**AlGa3AsP3 (R3m): setting the minimum direct gap by biaxial strain in the (0001) plane**

Sought here is the biaxial strain in the (0001) plane that gives AlGa3AsP3 (R3m) a minimum direct gap of 0.80 eV within 0.03 eV. The values come from PBEsol in VASP 6.6.1. Sampling is restricted to 0, +1, +2 and +3 %, with nothing in between.

At 0 %, the first run gives 1.38 eV. Too high: that was the outcome of the first run, made at the end of the available range. With the search now confined to one side, +2 % is tried next and gives 0.99 eV. Following a straight line through the last two runs leads to about +3.0 %. At +3 %, nearest to that, the result is 0.78 eV. The target of 0.80 eV is met within the tolerance, and the search is complete after three runs.